Task: find which of 11 crystals that contain cobalt has a density of 6.34 g/cm³, within 0.10 g/cm³. Density calculated one candidate at a time with MACE-MPA-0 in MACE 0.3.16. Listed below: candidates and mean atomic mass (known beforehand).

\begin{tabular}{lr}
\hline
candidate & mean atomic mass (u) \\
\hline
Fe2CoNi3Pt2 (Pmmm) & 92.11 \\
TiTaAl3Co (Amm2) & 61.45 \\
FeCo5 (P-62m) & 58.42 \\
CoNiGe2 (Pmn2\_1) & 65.72 \\
FeCoAs2 (Pmn2\_1) & 66.16 \\
CoPdRu2Si8 (R3m) & 49.35 \\
Fe4Co3Pd (Im-3m) & 63.32 \\
Co3Ru (Cu3Au type) & 69.47 \\
V2Co (antifluorite) & 53.61 \\
Fe4Co3 (R-3m) & 57.17 \\
CrAl2FeCo4 (R-3m) & 49.69 \\
\hline
\end{tabular}

Earlier results for crystals that contain cobalt show that a higher mean atomic mass mostly goes with a higher density. This guides the choice of candidates here.

1. Start with Fe2CoNi3Pt2: 12.16 g/cm³.
2. Above target, so lower mean atomic mass next: V2Co, mean atomic mass 53.61 u, gives 6.29 g/cm³.

This crystal fits. No further candidates checked.